The question was at which biaxial strain in the (001) plane the band gap of SnO (Pmn2_1) came to 1.59 eV, within 0.01 eV. This was answered by r2SCAN calculations in the unnamed plane-wave code. The calculations started from structures already relaxed with r2SCAN+rVV10. The runs were limited to -2, -1, 0, +1 and +2 %. No other settings were possible.

A first calculation at 0 % gave 1.70 eV.

Too high. With only one point the direction was not known, so a second run followed at −1 %, giving 1.65 eV.

The last two results, joined by a straight line, put the target near −2.2 %. The next run was at −2 %, the closest available, and gave 1.59 eV.

That met the target within the tolerance. The search was closed after three runs.